**Finding the biaxial strain in the (10-10) plane at which AlN (wurtzite) has the required band gap**

The aim is to find the biaxial strain in the (10-10) plane at which the band gap of AlN (wurtzite) comes to 3.57 eV, within 0.02 eV, using PBE calculations in GPAW 26.7.0. Calculations can be carried out only at the following settings: 0, +1, +2 and +3 %.

The first run, at +1 %, gives 3.92 eV. Since the value is too high and a single run gives no direction, a second run follows at +3 %, giving 3.58 eV. Here the result falls within the tolerance, which concludes the search.